The question is at which biaxial strain in the (001) plane the maximum atomic spin moment of CoRu (Pm) reaches 1.033 μB, within 0.010 μB. I answered it with LDA calculations in SIESTA. The crystal structures were relaxed beforehand with PBEsol, not with the method used for these values. You can't pick an arbitrary value here. Runs are possible only at -0.75, 0, +0.75 and +1.5 %.

The first run, at 0 %, gives 1.119 μB.

Too high, but a single run doesn't show the trend. A second run at +0.75 % gives 1.189 μB.

From the last two results, a straight line hits the target at roughly -0.92 %. The nearest setting, -0.75 %, gives 1.037 μB.

That is within the tolerance, so the search stops here.